## Adjustment of biaxial strain in the (001) plane to reach a target density in Li2AlGaO4 (C2/m)

For Li2AlGaO4 (C2/m), the biaxial strain in the (001) plane is sought at which the density equals 4.09 g/cm³ within a tolerance of 0.01 g/cm³. The density is calculated with PBE using VASP. Calculations are available only at -1, 0, +1 and +2 %.

A first calculation at 0 % yields 4.15 g/cm³. Stretching a crystal usually lowers its density, as is known. As the value so far is too high, the search continues with +2 %, which produces 4.04 g/cm³. A straight line through the last two runs reaches the target at about +1.1 %. The nearest available setting lies at +1 %, where the result is 4.09 g/cm³. The value is thus close enough to the target of 4.09 g/cm³, and the search concludes.